This section searches 12 crystals of space group C2 for one with a formation energy of -1.593 eV/atom. A deviation of 0.100 eV/atom is allowed. Each candidate is calculated separately with PBEsol in GPAW. The mean atomic mass is already known for every candidate. It is listed in the table below.

| candidate | mean atomic mass (u) |
|---|---|
| Ba4Si7Ge | 68 |
| Zn4Te2SeS | 78 |
| ZrSi4GeO12 | 26 |
| AuSbP2O7 | 45 |
| LaLuTa2O8 | 67 |
| Pd3Pt5Mo4 | 140 |
| VCrP8 | 35 |
| Si3SeO8 | 24 |
| In2Cu2Se3S | 78 |
| SnSiO4 | 35 |
| GaIn2Sb2As | 103 |
| CuPt | 129 |

Among crystals of space group C2, a higher mean atomic mass mostly goes with a higher formation energy. This is known from earlier results. It helps us choose the next candidate. The first crystal to be calculated is Ba4Si7Ge. It gives -0.412 eV/atom. Since the value is too high, the search moves to a lower mean atomic mass. The next candidate is ZrSi4GeO12, with 26 u. It gives -2.638 eV/atom. From the last two results, a straight line points to a mean atomic mass near 46 u. Among those left, AuSbP2O7 has the closest value, 45 u. The calculation gives -1.547 eV/atom. The result lies within the tolerance. This crystal is the answer, found after three runs.